**Search among crystals that contain palladium for a given bulk modulus**

Which of 12 crystals that contain palladium has a bulk modulus of 158.8 GPa, within 4.0 GPa? Candidates are calculated one after another with HSE06, run in the unnamed plane-wave code. The candidates and their volume per atom, taken from earlier calculations:

```
candidate       structure  volume per atom (Å³)
CuPd2Sn            P4/mmm                  15.5
In2Pd        antifluorite                  21.9
Zr3Al3Cu2Pd         P-62m                  16.9
Pd3Se2                R32                  18.8
SrPdGe3              I4mm                  20.6
PdPb            NiAs type                  21.9
TaPd                 R-3m                  16.3
GaPd5P             P4/mmm                  14.7
NiCuPd4Sn2           Pmmm                  15.1
Pd4SiGe            P4/mmm                  15.8
SrCuPdGe2           I-4m2                  19.4
In8CoCuPd2         I4/mmm                  21.0
```

Among crystals that contain palladium, a larger volume per atom has mostly gone with a lower bulk modulus in earlier results. The choice is guided by this. The search starts with PdPb, for which a bulk modulus of 90.9 GPa is obtained. To bring the result up, Pd3Se2 is calculated next, with a smaller volume per atom of 18.8 Å³. It gives 94.5 GPa. Below target, so the next candidate has a smaller volume per atom: GaPd5P at 14.7 Å³, giving 179.0 GPa. The last two results, joined by a straight line, point to a volume per atom of about 15.7 Å³. Nearest among those left is Pd4SiGe (15.8 Å³), which gives 159.2 GPa. The crystal sought has been found.